This search looked for the biaxial strain in the (110) plane that brought the minimum direct gap of HfO2 (P4_2/nmc) to 4.62 eV, within 0.01 eV, using PW91 calculations in PySCF 2.15.1. The crystal structures had been relaxed with PBE before these calculations. The settings open to the runs were limited to -3, -2, -1 and 0 %.

The first calculation was done at 0 % and gave 4.75 eV. The value from the first run, made at the edge of the available settings, was too high. This left settings on one side only. -1 % came next and gave 4.71 eV. The straight line through the two latest points met the target at about -3.2 %. At -3 %, the nearest available setting, the result was 4.49 eV. From the last two runs, a linear estimate placed the target near -1.8 %. The closest setting that could be used was -2 %, where the value was 4.62 eV. The result matched the target of 4.62 eV within the tolerance, and no further runs were made.